Goal: among 13 crystals of 5 elements, find one with a transverse speed of sound of 2.171 km/s (tolerance 0.040 km/s). Each candidate is calculated separately in the chgnet package at the CHGNet 0.3.0 level.

For each candidate the table gives the mean atomic mass, which is known beforehand.

<table>
<tr><th>candidate</th><th>structure</th><th>mean atomic mass (u)</th></tr>
<tr><td>GaInCu2W4O16</td><td>C2</td><td>54</td></tr>
<tr><td>CsYWMoO8</td><td>P3m1</td><td>52</td></tr>
<tr><td>CsK2ScV2O8</td><td>P-3m1</td><td>35</td></tr>
<tr><td>ZrTiCoNiO6</td><td>R3</td><td>35</td></tr>
<tr><td>Cs2KScV2O8</td><td>P3m1</td><td>41</td></tr>
<tr><td>LiNbFeBiO6</td><td>Pm</td><td>46</td></tr>
<tr><td>NaLiMg2V2O8</td><td>Amm2</td><td>22</td></tr>
<tr><td>TaNbVMoO8</td><td>Cmm2</td><td>46</td></tr>
<tr><td>LaScAlBiO6</td><td>R3</td><td>52</td></tr>
<tr><td>LaScRuBiO6</td><td>R3</td><td>59</td></tr>
<tr><td>Li4MnFe3As4O16</td><td>Pm</td><td>29</td></tr>
<tr><td>Li4Mn3FeAs4O16</td><td>Pm</td><td>29</td></tr>
<tr><td>SrMgMoPbO6</td><td>I-4</td><td>51</td></tr>
</table>

Among crystals of 5 elements, a higher mean atomic mass mostly goes with a lower transverse speed of sound, according to earlier results. The choice follows this. The first calculation, for Li4MnFe3As4O16, gives 2.338 km/s. Since the value is too high, a crystal with a higher mean atomic mass is chosen next. This is CsK2ScV2O8, with 35 u, and it gives 2.589 km/s. Contrary to the guide, CsK2ScV2O8 gives a result further from the target. The search goes on with the mean atomic mass as a rough pointer only. To bring the value down, LiNbFeBiO6 is chosen (mean atomic mass 46 u, higher). Result: 2.196 km/s. This is the crystal that was looked for, so the search stops here.